### A target ionisation energy among films with (100) faces

We search among 14 films with (100) faces for one with an ionisation energy of 4.877 eV within 0.100 eV, computing one candidate at a time with r2SCAN in the unnamed plane-wave code.

Earlier calculations give the mean nearest-neighbour distance for every candidate, as the following table shows.

| candidate | crystal structure | film | mean nearest-neighbour distance (Å) |
|---|---|---|---|
| BeCdSn2P4(100) | I-4 | 8.5 Å | 2.3353 |
| Sc3Al2N5(100) | C2/m | 6.9 Å | 1.9838 |
| Y4ScAs5(100) | I4/m | 9.0 Å | 2.7594 |
| Li2MgZrO4(100) | I-4m2 | 10.5 Å | 2.0573 |
| CaLi2SiO4(100) | I-42m | 12.6 Å | 1.7905 |
| Sc2O3(100) | C2/m | 22.5 Å | 2.0366 |
| SrZnO2(100) | Pnma | 14.5 Å | 2.0589 |
| YNbO4(100) | P2_1 | 10.2 Å | 1.9884 |
| CdSO4(100) | Pmn2_1 | 13.0 Å | 1.6031 |
| CdAg2SiS4(100) | I-42m | 11.0 Å | 2.2481 |
| Cu2SiS3(100) | Cmc2_1 | 5.4 Å | 2.1562 |
| BiSb2I2Br(100) | P2_1 | 8.7 Å | 2.8204 |
| HfO2(100) | P4_2/nmc | 5.3 Å | 2.0632 |
| ZnAlNO(100) | Pca2_1 | 11.0 Å | 1.8282 |

Among films with (100) faces, a larger mean nearest-neighbour distance has mostly gone together with a lower ionisation energy in earlier results, and the search makes use of this. The first candidate is Li2MgZrO4(100), and its ionisation energy comes out as 5.442 eV. Too high. Next comes CdAg2SiS4(100), with a larger mean nearest-neighbour distance of 2.2481 Å. We obtain 6.330 eV. The result for CdAg2SiS4(100) moves away from the target, against the rule of thumb. The mean nearest-neighbour distance is not all that counts. We continue the search. Since the result is too high, we go to a larger mean nearest-neighbour distance: Y4ScAs5(100), at 2.7594 Å, gives 4.149 eV. The result lies below the target. We move to a smaller mean nearest-neighbour distance and choose BeCdSn2P4(100) (2.3353 Å), which yields 4.974 eV. With its value inside the tolerance around the target of 4.877 eV, this crystal completes the search after four runs.